**Finding the shear strain between [110] and [001] that gives CaS (rock salt) a chosen minimum direct gap**

The shear strain between [110] and [001] is varied for CaS (rock salt). The aim is a minimum direct gap of 5.050 eV, with a tolerance of 0.010 eV. PySCF computes each run with B3PW91. The crystal structures were relaxed beforehand with PBE. The search is limited to the settings 0, +2.25, +4.5 and +6.75 %.

The first run is at 0 %. It gives 5.199 eV.

An extreme setting was tried first. The value there is too high. Only one direction is left open. Setting +4.5 % is run next. It yields 5.053 eV.

The result is close enough to 5.050 eV. No further run is needed.